The surface energy of AlSb (zinc blende) as a function of thickness of a film with (110) faces

We look for the thickness of a film with (110) faces at which the surface energy of AlSb (zinc blende) reaches 0.638 J/m², within 0.001 J/m², using PBEsol in GPAW. Runs can only be done at 4.4, 8.7, 13.1 and 17.4 Å.

First, at 8.7 Å: 0.630 J/m².

This lies below the target. A second run at 13.1 Å sets the direction and gives 0.638 J/m².

Target reached: 13.1 Å gives 0.638 J/m², using two runs in total.